Selection by effective hole mass among crystals of space group P4mm

Of 10 crystals of space group P4mm, the one whose effective hole mass equals 0.8 mₑ to within 0.1 mₑ is to be identified. Calculations are done singly, with PBEsol using the unnamed code.

Earlier calculations provide the band gap for every candidate, as given in the following table.

```
candidate	band gap (eV)
KLaTaBiO6	1.55
ZrTi2Pb3O9	1.63
CaTi2PbO6	1.96
ZrTiSn2O6	1.47
Pb4TeSe2S	0.32
ZrSn2Pb3O9	1.87
ZrHf2Pb3O9	2.14
Th2BrN2Cl	2.32
ZrSnO3	1.28
SrMg2AsP	1.54
```

Among crystals of space group P4mm, a larger band gap has in earlier results mostly gone with a larger effective hole mass, and the selection is made accordingly. Starting with Th2BrN2Cl, the result was 1.1 mₑ. The result exceeds the target. The next candidate is therefore ZrTi2Pb3O9, whose band gap is smaller at 1.63 eV. Its result was 0.5 mₑ. Drawing a straight line through the previous two results pointed to a band gap of about 1.97 eV. Among those left, CaTi2PbO6 (1.96 eV) was closest. Its result was 0.8 mₑ. The result matches the target of 0.8 mₑ, so this is the crystal that was looked for. The search took three runs.